### Biaxial strain in the (001) plane as a handle on the minimum optical phonon frequency of Ba2LaNbO6 (C2/m)

We look for the biaxial strain in the (001) plane that gives Ba2LaNbO6 (C2/m) a minimum optical phonon frequency of 105.54 cm⁻¹, within 1.00 cm⁻¹, using PET-OMAD-S calculations in UPET 0.3.1. The settings that can be run are -3.6, -2.4, -1.2 and 0 %, and nothing in between.

The search begins at -1.2 %, which gives 82.64 cm⁻¹. With the result below the target and only one run done, the direction is unclear. A run at -2.4 % gives 102.30 cm⁻¹. The last step went the right way but not far enough, so the next run is at -3.6 %. It gives 107.56 cm⁻¹. The search ends without a match. The settings -3.6 % and -2.4 % are next to each other among those available, and 105.54 cm⁻¹ falls between their results, but neither result is within the tolerance. The nearest is -3.6 % at 107.56 cm⁻¹, and a linear interpolation puts the target at roughly -3.1 %.